Aim: find the share of N replaced by P at which BN (wurtzite) has a density of 3.019 g/cm³, within 0.030 g/cm³. Method: PBEsol, run in GPAW. Runs are possible only at 0, 16.7, 50, 83.3 and 100 %.

At 83.3 %, the first calculation gives 3.081 g/cm³. That is too high, and one run does not show which way to go. A second run at 50 % gives 3.241 g/cm³. A straight line through the two latest points meets the target at roughly 96 %. Next is 100 %, the nearest available, giving 2.999 g/cm³. That meets the target: at 100 % the value is 2.999 g/cm³, against 3.019 g/cm³, after three runs.

For reference, the runs above in the order they were made.

```
share replaced (%)	density (g/cm³)
83.3	3.081
50	3.241
100	2.999
```